The mean nearest-neighbour distance of ZnS (zinc blende) as a function of biaxial strain in the (001) plane, with a search for a target value

At which biaxial strain in the (001) plane does the mean nearest-neighbour distance of ZnS (zinc blende) reach 2.3199 Å, within 0.0010 Å? I answer this with PBEsol calculations in VASP. Only the settings -3.6, -2.4, -1.2 and 0 % can be calculated here.

The first run, at −1.2 %, gives 2.3132 Å. So far the result is too low, and stretching a crystal usually moves its atoms apart. I therefore tried 0 % next and got 2.3204 Å. With this, the search is done. The result is within the tolerance, and it took two runs.